The task: find the biaxial strain in the (0001) plane that gives Zn3GaInO6 (R3m) a density of 5.94 g/cm³, within 0.01 g/cm³. We calculate with PBEsol in VASP. We restrict the search to the settings we can compute, which are 0, +1.2, +2.4 and +3.6 %.

Run one uses 0 % and yields 6.10 g/cm³. Here stretching a crystal usually lowers its density. Our result is too high, so +1.2 % is the sensible next step. It yields 6.02 g/cm³. The last two runs give a linear estimate of about +2.4 %. We choose +2.4 %, the closest setting, and find 5.94 g/cm³. This is close enough. We end the search here.